# Finding a suitable transverse speed of sound among crystals of space group P3m1 that contain phosphorus

The aim is to find, among 12 crystals of space group P3m1 that contain phosphorus, a crystal with a transverse speed of sound of 2.74 km/s, allowing 0.09 km/s. Calculations with PBEsol in VASP 6.6.1 are done for one candidate after another. The known mean atomic mass of each candidate is shown below.

| candidate | mean atomic mass (u) |
|---|---|
| Ga2SbP | 73.05 |
| AlIn2SbP2 | 73.39 |
| AlGa2P3 | 43.23 |
| Al4Ga2As5P | 54.41 |
| GaInBP3 | 48.05 |
| B3SbAsP | 43.35 |
| Ga2PN | 46.11 |
| GaIn5SbP5 | 76.70 |
| LuZnAgP2 | 82.03 |
| Al2BP3 | 26.28 |
| InBSbP | 69.59 |
| AlIn3P4 | 61.92 |

Within crystals of space group P3m1 that contain phosphorus, earlier results link a higher mean atomic mass to a lower transverse speed of sound in most cases, which offers a guide for the search.

The search starts with B3SbAsP, whose transverse speed of sound is found to be 4.77 km/s. As the value is too high, the next candidate should have a higher mean atomic mass. For LuZnAgP2, with 82.03 u, the calculation gives 2.46 km/s. A linear estimate from the last two results suggests a mean atomic mass near 77.34 u. The closest remaining candidate is GaIn5SbP5, with 76.70 u, which yields 2.46 km/s. This is too low, so a crystal with a lower mean atomic mass is chosen next: InBSbP, with a mean atomic mass of 69.59 u. It gives 2.97 km/s. The last two results, joined by a straight line, point to a mean atomic mass of about 72.80 u. We take Ga2SbP, whose mean atomic mass of 73.05 u is closest, and obtain 2.70 km/s. That crystal meets the target within the tolerance, so the search concludes here, having taken five runs.